Target: a Debye temperature of 290.57 K for Al5In2Sb6As (Cm), within 8.00 K. The share of Sb replaced by P is varied in PET-MAD-S 1.6 runs with UPET. Settings are limited to 0, 33.3, 50, 83.3 and 100 %.

A first run at 0 % yields 253.24 K. The opening run took the outermost setting and fell short of the target. This leaves a single direction open. Moving to 33.3 % gives 292.79 K. The result is within tolerance, which ends the search after two runs. By interpolation between runs, the value 290.57 K falls at about 31.4 %.